Using Quantum ESPRESSO with PBE, runs at several settings were made to find the pressure at which the lattice parameter c of TaP (I4_1md) is 11.37 Å, within 0.01 Å. Only the settings 0, 2, 4 and 8 GPa were available for the runs.

I started with a run at 0 GPa, which gives 11.42 Å. It is known that pressure usually shortens the lattice parameters. As the current value was too high, this pointed towards 2 GPa, and that run returned 11.37 Å. Since this result lies within the tolerance, the search was complete after two runs.